**Screening crystals of three elements for a target maximum zone-centre phonon frequency without LO shift**

Task: among 12 crystals of three elements, find one with a maximum zone-centre phonon frequency without LO shift of 356.6 cm⁻¹ ± 6.0 cm⁻¹. Each candidate is calculated separately with HSE06 in the unnamed code. For all candidates, the mean atomic mass is known in advance:

```
candidate,structure,mean atomic mass (u)
SrGa2Pt3,P6/mmm,135
HfTaSi,P4/nmm,129
V6SnPb,Pm-3,79
GaCuS2,I-42d,49
LaLuS3,Pnma,82
Y3CuN,Pm-3m,69
MgSn2Bi2,R-3m,136
Al2CuRh3,P4/mmm,71
Mg5ZnTe6,P-31m,79
Nb5WMo4,P4/mmm,103
TiVC2,R-3m,31
TaRuGe,P-6m2,118
```

Guide for the choice: in earlier results for crystals of three elements, the maximum zone-centre phonon frequency without LO shift was mostly lower where the mean atomic mass was higher.

The calculation for TaRuGe, the first candidate, yields 276.9 cm⁻¹.

Too low, so next comes a crystal with a lower mean atomic mass: Nb5WMo4, at 103 u. It gives 269.0 cm⁻¹.

With Nb5WMo4 the result moved the wrong way, which shows that the mean atomic mass does not account for everything. Since that is too low, V6SnPb, with a lower mean atomic mass of 79 u, is next. Result: 264.8 cm⁻¹.

V6SnPb gives a result further from the target than its mean atomic mass would suggest. The mean atomic mass is not all that counts, and the search goes on. Since that is too low, GaCuS2, with a lower mean atomic mass of 49 u, is next. Result: 364.1 cm⁻¹.

Too high, so next comes a crystal with a higher mean atomic mass: Y3CuN, at 69 u. It gives 358.6 cm⁻¹.

This is the crystal that was looked for. Total: five runs.